**Screening crystals of two elements by density**

Calculations in VASP 6.6.1 with rev-vdW-DF2 give the density of one candidate at a time. The search covers 12 crystals of two elements. The target is 7.716 g/cm³, within 0.200 g/cm³.

We already have the mean atomic mass for all candidates:

```
candidate         mean atomic mass (u)
TiSe (P4/nmm)                     63.4
TiPd (CsCl type)                  77.1
TiO (P4/mmm)                      31.9
TiO2 (I4_1/amd)                   26.6
GaS (P6_3/mmc)                    50.9
MoTe2 (P2_1/m)                   117.0
GeSe (Pnma)                       75.8
AlCl (rock salt)                  31.2
SnO2 (rutile)                     50.2
CoO (WC type)                     37.5
NbRh (P4/mmm)                     97.9
FeI2 (CdI2 type)                 103.2
```

Among crystals of two elements, a higher mean atomic mass mostly goes with a higher density. Earlier results show this. We use it to pick the next candidate. The first candidate is TiSe. Its density comes out at 4.591 g/cm³. Too low. We move to a higher mean atomic mass and pick FeI2 (103.2 u). The result is 5.632 g/cm³. Below target, so the search turns to a higher mean atomic mass. MoTe2 has 117.0 u and gives 7.619 g/cm³. The result matches 7.716 g/cm³ within the tolerance. The search among the crystals stops here.